# Volume per atom of Mo2TeS3 (P-6m2) as a function of biaxial strain in the (0001) plane

For Mo2TeS3 (P-6m2), the biaxial strain in the (0001) plane is varied until the volume per atom reaches 18.16 Å³, within 0.06 Å³. Each value comes from LDA in CP2K. Runs are restricted to -2, -1, 0, +1 and +2 %, and no other settings can be requested.

We start at -1 % and obtain 18.39 Å³.

So far the result is too high. It is known that stretching a crystal usually gives it more volume, so -2 % is the next setting to try. It gives 18.12 Å³.

This is within the tolerance, so the search ends.

Between the runs, exactly 18.16 Å³ corresponds to about -1.85 %.